### Adjustment of strain along [010] under uniaxial stress to obtain a prescribed band gap for Si2GeO6 (C222)

It is to be determined at which strain along [010] under uniaxial stress the band gap of Si2GeO6 (C222) reaches 4.577 eV, within 0.004 eV. This is answered by calculations with PBEsol in VASP 6.6.1. Only the settings 0, +1, +2 and +3 % are available for runs.

At 0 %, a value of 4.588 eV is obtained in the first run. The first run was made at the extreme setting of the range, and the value obtained there was too high. Only settings on one side remain, so +1 % is run next. It gives 4.568 eV. A setting within the tolerance is not found. The results for the adjacent settings 0 % and +1 % lie on either side of the target of 4.577 eV, each outside the tolerance. Of the two, +1 % is closer, at 4.568 eV. The target is estimated to be reached at about +0.5 % by a straight line between them.